Candidates are drawn from 10 point defects in crystals that contain selenium, and for each in turn the change in volume per atom is calculated with r2SCAN+D3(BJ) in VASP. The aim is a value of -2.158 %, within 0.200 %. The distance to the site's neighbours of each candidate is known from earlier calculations and is listed below.

| candidate | crystal structure | defect | mean distance to neighbours (Å) |
|---|---|---|---|
| Ga3In5Se5S3 | Cm | 20% Cd | 2.57 |
| Pt3Se4S2 | P3m1 | Sb-doped, cell of 36 atoms | 2.64 |
| NbMoSeS3 | P3m1 | 16.7% Cl | 2.57 |
| GaIn3Se4 | P3m1 | 16.7% Si | 2.48 |
| PtSe2 | CdI2 type | 16.7% P | 2.38 |
| Al2TeSe | P6_3mc | As-doped, cell of 32 atoms | 2.44 |
| GaIn3TeSe3 | P3m1 | As-doped, cell of 32 atoms | 2.47 |
| Hf4TeSe7 | Pm | 14.3% Bi | 3.05 |
| Mo4Se5S3 | P3m1 | 20% P | 2.41 |
| Li4PbSe2I2 | P4/mmm | 25% Sb | 2.76 |

The choice is guided by earlier results for point defects in crystals that contain selenium, in which a larger distance to the site's neighbours is mostly accompanied by a larger change in volume per atom.

Sb-doped Pt3Se4S2 is taken first. Its change in volume per atom is -0.758 %.

The value lies above the target, so GaIn3Se4 with 16.7% Si, whose distance to the site's neighbours of 2.48 Å is smaller, is calculated next, giving -2.019 %.

As the value meets the target of -2.158 % within the tolerance, the search ends with this crystal.